Task: find the strain along [0001] under uniaxial stress at which the uniaxial stress of LaAl2Ge2 (P-3m1) reaches −1.713 GPa, within 0.200 GPa. Each trial is an AM05 calculation in Quantum ESPRESSO 7.5. You may choose from -2, -1, +1 and +2 %, and no other settings are possible.

Starting at +2 %, the result is 1.590 GPa.

So far the result is too high, and it is known that more stretching needs more tensile stress. The search therefore continues with −1 % and obtains −0.868 GPa.

Taking a straight line through the last two points, the target falls at about −2.0 %. Running at the nearest setting, −2 %, gives −1.740 GPa.

With this, the result is within the tolerance and we stop after three runs.